### A target band gap among crystals of space group Cm

For 9 crystals of space group Cm, the band gap is calculated with PBE+SOC in VASP, candidate by candidate, until one reaches 0.40 eV within 0.03 eV. The crystal structures were relaxed beforehand with a different method, PBEsol.

The table below gives the known mean atomic mass for every candidate.

| candidate | mean atomic mass (u) |
|---|---|
| SiGe | 50.4 |
| Mg2Sn2SeS3 | 57.6 |
| Ge2Sn2SeS3 | 69.7 |
| Sn2Pb2SeS3 | 103.4 |
| Cd2Sn2SeS3 | 79.7 |
| Ge3Pb | 106.3 |
| Ge3Sn | 84.1 |
| SiGeSnC3 | 42.6 |
| SiGe3 | 61.5 |

In crystals of space group Cm, the band gap is mostly smaller when the mean atomic mass is higher, as earlier results show. The search uses this trend to pick candidates.

The first run, for SiGeSnC3, yields a band gap of 0.99 eV. Since the value is above the target, a crystal with a higher mean atomic mass is chosen next. This is Cd2Sn2SeS3, at 79.7 u, and it gives 0.16 eV. Linear estimate from the last two results: a mean atomic mass of about 69.0 u. Nearest candidate left: Ge2Sn2SeS3, with 69.7 u, giving 0.00 eV. The rule of thumb fails for Ge2Sn2SeS3, whose result is further from the target. Other factors besides mean atomic mass play a part, and the search continues. To raise the result, the search moves to a lower mean atomic mass, choosing SiGe (50.4 u). Its result is 0.42 eV. The result is close enough to the target, and the search stops at this crystal.